# Search over strain along [0001] under uniaxial stress for a given mean nearest-neighbour distance of Si8Ge3Sn2C3 (P3m1)

The question is which strain along [0001] under uniaxial stress brings the mean nearest-neighbour distance of Si8Ge3Sn2C3 (P3m1) to 2.1910 Å, with a tolerance of 0.0008 Å. It is answered with r2SCAN calculations in the unnamed code. The available settings are limited to -1, 0, +1 and +2 %.

The first run, at 0 %, gives 2.1887 Å.

The value so far is too low. Since stretching a crystal usually moves its atoms apart, the next setting is +2 %, which gives 2.1966 Å.

The linear estimate from the last two runs is about +0.6 %. The closest setting that can be run is +1 %, and it gives 2.1928 Å.

No setting meets the target. 0 % and +1 % are neighbouring settings whose results bracket 2.1910 Å, but neither lies within the tolerance. The closer one is +1 %, with 2.1928 Å. A straight line between the two results reaches 2.1910 Å at about +0.6 %.